**On locating a prescribed band gap among crystals of three elements**

One of 13 crystals of three elements with a band gap of 3.862 eV, within a tolerance of 0.200 eV, is sought. The candidates are calculated in turn with r2SCAN, using GPAW 26.7.0. The table below lists the known mean atomic mass of each candidate.

| candidate | mean atomic mass (u) |
|---|---|
| ScNbO4 (I4_1/a) | 33.6 |
| LiSnS3 (P4mm) | 44.4 |
| InHO2 (Pmn2_1) | 37.0 |
| CaCu2O4 (I4_1/a) | 33.0 |
| Pb4Te3Se (Pm-3m) | 161.3 |
| HfTaN (Pm) | 124.5 |
| ScAlO3 (Imma) | 24.0 |
| Ca3WO6 (P2_1/c) | 40.0 |
| Al2CuIr (P4mm) | 77.4 |
| Be2SeS (P-4m2) | 32.3 |
| Si5GePb2 (Cm) | 78.4 |
| Ru4GeB (P4mm) | 81.3 |
| SiSn3C2 (Cm) | 68.0 |

Among crystals of three elements, earlier results indicate that the band gap is mostly smaller where the mean atomic mass is higher. The candidates are selected with this in mind.

As the first candidate, HfTaN is taken. Its band gap comes out as 0.000 eV. This result is too low, so a crystal with a lower mean atomic mass is taken next: Be2SeS, with a mean atomic mass of 32.3 u. It gives 2.991 eV. Since the value falls short of the target, a candidate with a lower mean atomic mass is chosen, namely ScAlO3 (24.0 u). The calculation yields 3.987 eV. This crystal meets the target of 3.862 eV within the tolerance and is thus the one that was sought. The search required three runs.